AlMoGe (P3_212): finding the share of Ge replaced by Si that gives a wanted mean nearest-neighbour distance

The aim here is to find the share of Ge replaced by Si at which AlMoGe (P3_212) has a mean nearest-neighbour distance of 2.6317 Å, to within 0.0020 Å. The runs were done with PET-OMat-S in UPET. Bear in mind that we can only look at 0, 33.3, 66.7 and 100 %, since those are the settings for which runs can be done here.

The first run, at 66.7 %, gives 2.5912 Å.

That is too low, and one run alone does not show which way to move, so a second run was made at 0 %. It gives 2.6318 Å.

The search is finished: the result lies within the tolerance, reached in two runs.

To hit 2.6317 Å exactly, interpolation between the runs suggests a setting of about 0.2 %.